Among 15 crystals that contain sulfur, we look for one with an effective electron mass of 0.364 mₑ, within 0.010 mₑ. Each candidate is calculated in turn, using PBEsol+D3(BJ) in GPAW 26.7.0.

We already have the band gap for each candidate from previous calculations:

```json
[
  {"candidate": "ZnHgS2 (R3m)", "band gap (eV)": 0.4},
  {"candidate": "MgHgS2 (R3m)", "band gap (eV)": 0.8},
  {"candidate": "NaLiS2 (P3m1)", "band gap (eV)": 1.0},
  {"candidate": "ZnHgS2 (P-4m2)", "band gap (eV)": 0.6},
  {"candidate": "MgZn2SeS2 (P3m1)", "band gap (eV)": 1.8},
  {"candidate": "Sr4TeS3 (Pm-3m)", "band gap (eV)": 1.9},
  {"candidate": "Al2S3 (R3)", "band gap (eV)": 1.8},
  {"candidate": "Sr4Te3S (Pm-3m)", "band gap (eV)": 1.6},
  {"candidate": "Ga2Cu2TeS3 (C2)", "band gap (eV)": 0.6},
  {"candidate": "GaInS2 (R3m)", "band gap (eV)": 1.0},
  {"candidate": "CaZn2SeS2 (P3m1)", "band gap (eV)": 1.7},
  {"candidate": "GaInS2 (P-6m2)", "band gap (eV)": 1.0},
  {"candidate": "BeCdSeS (P3m1)", "band gap (eV)": 1.0},
  {"candidate": "Ga2SeS (P6_3mc)", "band gap (eV)": 1.0},
  {"candidate": "Al2SeS (P6_3mc)", "band gap (eV)": 1.0}
]
```

Among crystals that contain sulfur, a larger band gap has mostly gone together with a larger effective electron mass in earlier results, and we use this to choose.

We start with Sr4Te3S, whose effective electron mass comes out as 0.327 mₑ. The result lies below the target. We therefore move to CaZn2SeS2, with a larger band gap of 1.7 eV, and obtain 0.168 mₑ. This is a step in the wrong direction: CaZn2SeS2 departs from the target despite the rule of thumb. So the band gap does not decide everything, and we carry on. To bring the value up, we pick Sr4TeS3, whose band gap of 1.9 eV is larger. This yields 0.364 mₑ. So this crystal is the answer, matching 0.364 mₑ closely enough.